Candidates among crystals that contain barium for a specified band gap

I search 10 crystals that contain barium for a band gap of 2.25 eV ± 0.10 eV, calculating one candidate after another with LDA in VASP 6.6.1. The geometries come from an earlier relaxation with PBEsol. The mean atomic mass is already known for each candidate, as listed below.

```
candidate   structure  mean atomic mass (u)
BaPBr              Cc                  82.7
Ba3ZrSn2O9     P4/mmm                  59.0
BaSrHg10       P6/mmm                 185.9
BaZrAl2O6         R32                  37.9
BaSrRu2O6       Fm-3m                  52.3
Ba2ZrTiO6        Pmm2                  51.0
Ba3Y2O5F2      I4/mmm                  59.0
Ba3Au2            R-3                 161.2
BaSrPb2S6       I-42m                  83.2
Ba2CuTeO6      I4/mmm                  56.2
```

Earlier results for crystals that contain barium show that those with a higher mean atomic mass mostly have a smaller band gap. I use this to guide the choice. I start with Ba3ZrSn2O9, which gives 1.60 eV. Below the target, so the next candidate should have a lower mean atomic mass. Ba2ZrTiO6, at 51.0 u, gives 2.28 eV. This is the crystal I was looking for, so the search ends here.